Reaching a set volume per atom in Ti3TaAl2C2 (P3m1) by changing the biaxial strain in the (10-10) plane

Target: a volume per atom of 13.564 Å³ for Ti3TaAl2C2 (P3m1), with a tolerance of 0.020 Å³. We vary the biaxial strain in the (10-10) plane and calculate each case with PBEsol in Quantum ESPRESSO. The available runs are at -0.75, 0, +0.75 and +1.5 % only.

The first calculation is at +1.5 %, and it gives 14.033 Å³.

The value so far is too high. Since stretching a crystal usually gives it more volume, the next setting to try is 0 %, and it gives 13.713 Å³.

The linear estimate from the last two runs is about -0.70 %. The nearest setting we can use is -0.75 %: 13.556 Å³.

That is inside the tolerance. No further runs are needed.